At which pressure would the minimum direct gap of KBr (rock salt) come to 4.3 eV, within 0.1 eV? We answered this with PBEsol runs in FLEUR. Only the settings 0, 1.5, 3 and 6 GPa were accessible to the calculations.

The first run, at 1.5 GPa, gave 4.5 eV. The result exceeded the target. To find the direction, a second run followed at 6 GPa, which gave 5.0 eV.

Following a straight line through the previous two runs to about -0.3 GPa, we ran at the nearest setting, 0 GPa, and obtained 4.3 eV. This was within the tolerance, and the search ended after three runs.